### Searching crystals of the CsCl type for a wanted maximum atomic spin moment

The goal is to find, among 13 crystals of the CsCl type, one with a maximum atomic spin moment of 1.3 μB to within 0.1 μB. We compute the maximum atomic spin moment candidate by candidate, using LDA in FLEUR MaX-R8.1. One thing to keep in mind is that the structures were relaxed beforehand with a different method, PBE.

The table below lists the density of states near the Fermi level of each candidate, known from earlier calculations.

```
candidate,DOS within 0.2 eV of the Fermi level (states/eV per atom)
VRu,1.6
FeRu,1.4
MnRh,0.8
MnFe,1.3
FeCo,0.9
FeNi,1.7
TiAg,1.5
MnAu,0.7
CoRh,2.0
VFe,1.5
BeCo,1.1
MnRu,0.7
CoAg,1.3
```

Earlier results for crystals of the CsCl type show that those with a higher density of states near the Fermi level mostly have a smaller maximum atomic spin moment, so we use that to choose. Our first calculation is for BeCo, which comes to 0.2 μB. This undershoots. The search turns to MnRu, whose density of states near the Fermi level is lower at 0.7 states/eV per atom. The result is 2.9 μB. From a straight line through the last two results, we'd want a density of states near the Fermi level around 0.9 states/eV per atom. That points to FeCo (0.9 states/eV per atom), with a result of 2.7 μB. So this is where the search ends up after three runs. From the results so far and the rule we used to steer it, the crystal we want should have a density of states near the Fermi level between 0.9 states/eV per atom and 1.1 states/eV per atom, with 1.3 μB as the goal. None of the candidates we haven't tried yet falls inside that range. The closest result was for BeCo, at 0.2 μB.